## The maximum zone-centre phonon frequency without LO shift of SiO2 (rutile) as a function of strain along [110] under uniaxial stress

The question considered here is the strain along [110] under uniaxial stress at which SiO2 (rutile) attains a maximum zone-centre phonon frequency without LO shift of 945.6 cm⁻¹, with a tolerance of 2.0 cm⁻¹. Calculations with PET-MAD-S 1.6, carried out in UPET, are used to answer it. Calculations are available only at -1.2, 0, +1.2 and +2.4 %.

Starting at +1.2 %, the calculation gives 919.9 cm⁻¹.

Since the result falls short of the target and the direction of the dependence is not yet known, a further run follows at -1.2 %. The result there is 946.2 cm⁻¹. This result, 946.2 cm⁻¹ at -1.2 %, lies within the tolerance, and the search is concluded after two runs.